### The minimum direct gap of Sb2S3 (C2/m) as a function of strain along [100] under uniaxial stress

For Sb2S3 (C2/m) I wanted the strain along [100] under uniaxial stress at which the minimum direct gap reaches 1.170 eV, within 0.010 eV. I searched for it with LAK calculations in VASP. The structures used here had already been relaxed with PBE+D3(BJ). Runs can be done at -4.5, -3, -1.5 and 0 % and at no other setting.

The first run, at -3 %, gave 1.288 eV. The value is too high, and one run alone does not show the direction. A second run at -1.5 % gave 1.373 eV.

The last two runs put the target at about -5.1 % on a straight line. At -4.5 %, the nearest available setting, I got 1.175 eV. Since this lies within the tolerance, no further runs were needed. The search took three runs in total.